### The mean nearest-neighbour distance of crystals that contain titanium: a search for a given value

Which of 15 crystals that contain titanium has a mean nearest-neighbour distance of 2.6382 Å, within 0.0300 Å, is examined here with PBEsol in VASP, the mean nearest-neighbour distance being calculated for one candidate at a time.

The following table gives the mean atomic mass of every candidate, which is known in advance.

| candidate | structure | mean atomic mass (u) |
|---|---|---|
| TiTa2C3 | Cmcm | 74.3 |
| Ti3CrCu2S8 | R-3m | 41.4 |
| Cs2TiAg2Te4 | P4_2/mcm | 115.5 |
| Ba2TiSnO6 | Amm2 | 53.7 |
| Ti3Ru2Os | P-3m1 | 89.3 |
| TiNiGe | half-Heusler | 59.7 |
| TiSi | P6_3/mmc | 38.0 |
| ZrTiCu2 | Cm | 66.5 |
| TiSiC2 | P6_3mc | 25.0 |
| Ti2TaAl8W | Imm2 | 56.4 |
| TiNb3N2 | Imm2 | 59.1 |
| ZrTi2Pb3O9 | Cmmm | 63.5 |
| TiGeO4 | Pmn2_1 | 30.7 |
| TiMoN2 | P6_3/mmc | 43.0 |
| TiSiGe | C2/c | 49.5 |

Earlier results for crystals that contain titanium show that those with a higher mean atomic mass mostly have a larger mean nearest-neighbour distance. This trend was used to guide the choice of candidates.

Calculation of Ti3CrCu2S8 as the first candidate yields 2.2682 Å.

This result is too low, so a crystal with a higher mean atomic mass is taken next: ZrTiCu2, with a mean atomic mass of 66.5 u. It gives 2.6191 Å.

This crystal is therefore the one that was sought, and the search was concluded after two runs.